### Finding the pressure at which Al3Pt2 (P-3m1) reaches a target volume per atom

Goal: find the pressure that gives Al3Pt2 (P-3m1) a volume per atom of 14.758 Å³, to within 0.080 Å³. Method: EAM in LAMMPS 22 Jul 2025. The available settings are 0, 4, 8, 12 and 16 GPa. No other values can be run.

First run: 0 GPa. Result: 16.403 Å³.

The value so far is too high. Since pressure lowers the volume per atom, the next setting is 8 GPa. It gives 15.459 Å³.

The last step went the right way, but not far enough. So we go further, to 16 GPa. This gives 14.774 Å³.

This meets the target of 14.758 Å³. The search took three runs.